The shear modulus of crystals that contain tantalum and a search for a set value

Which of 11 crystals that contain tantalum has a shear modulus of 151.02 GPa, within 5.00 GPa? The shear modulus is calculated with PET-OMAD-S in UPET 0.3.1, one candidate at a time. Previous calculations supply the formation energy for all candidates. They are collected in the following table.

```
candidate   structure  formation energy (eV/atom)
HfTi2TaSi4         Pm                       -0.79
Ta2Nb3C5         Amm2                       -0.25
TaVWC2            R3m                       -0.44
TaRuW2          F-43m                       -0.05
TaWSi2C4          I-4                        0.28
TaNb5N6         P-62m                       -1.33
TaNbP2             Pc                       -1.07
Ta2VC3          P-3m1                       -0.61
Ta3SiB2         P-3m1                       -0.49
Zr2TaC2N         P3m1                       -1.18
TaGaC2           P3m1                        0.37
```

Guide for the search: in earlier results for crystals that contain tantalum, a higher formation energy mostly came with a lower shear modulus. We start with TaNb5N6 and obtain 173.58 GPa. The value exceeds the target. A crystal with a higher formation energy is next, Zr2TaC2N with -1.18 eV/atom, and it gives 151.32 GPa. After two runs, Zr2TaC2N gives 151.32 GPa and meets the target.